## A crystal with a set shear modulus, sought among crystals of space group P4/mmm that contain fluorine

Among 11 crystals of space group P4/mmm that contain fluorine, we seek one with a shear modulus of 9 GPa (within 1 GPa). Candidates are calculated singly, with PET-MAD-S 1.6 in UPET, until one meets this. The table below lists the volume per atom of each candidate, taken from earlier calculations.

| candidate | volume per atom (Å³) |
|---|---|
| SnPbF4 | 16.849 |
| Cs2CuBiF6 | 19.304 |
| NaSnBr2F | 30.602 |
| Rb2CdPbF6 | 19.668 |
| K2CaZnF6 | 15.258 |
| CsKF2 | 23.659 |
| K2ClF | 26.080 |
| Ca3PbF8 | 14.444 |
| RbBr2F | 29.945 |
| K2PtF4 | 18.198 |
| CsRbClF | 34.267 |

Among crystals of space group P4/mmm that contain fluorine, a larger volume per atom has mostly gone together with a lower shear modulus in earlier results, and this is used to choose among the candidates. First, Rb2CdPbF6 is calculated, giving 18 GPa. That is too high, so the next candidate is a crystal with a larger volume per atom: K2ClF, whose volume per atom is 26.080 Å³. It gives 14 GPa. The last two results, taken on a straight line, point to a volume per atom of about 34.095 Å³. We therefore take CsRbClF, whose volume per atom of 34.267 Å³ is nearest, and obtain 9 GPa. This is the crystal that was sought, so the search stops after three runs.